Search for the pressure that sets the volume per atom of ZrHfPb2O6 (P4/mmm)

This section searches for the pressure that gives ZrHfPb2O6 (P4/mmm) a volume per atom of 14.27 Å³, with a tolerance of 0.04 Å³. All runs use PBE, as implemented in ABINIT. Calculations are available only at 0, 3, 6 and 9 GPa.

The first run, at 0 GPa, gives 14.51 Å³. So far the value is too high. The next setting, 3 GPa, is chosen on the side indicated by the fact that pressure lowers the volume per atom, and it gives 14.25 Å³. The target value 14.27 Å³ is reached within the tolerance, which ends the search. Interpolating between the runs gives about 2.77 GPa for exactly 14.27 Å³.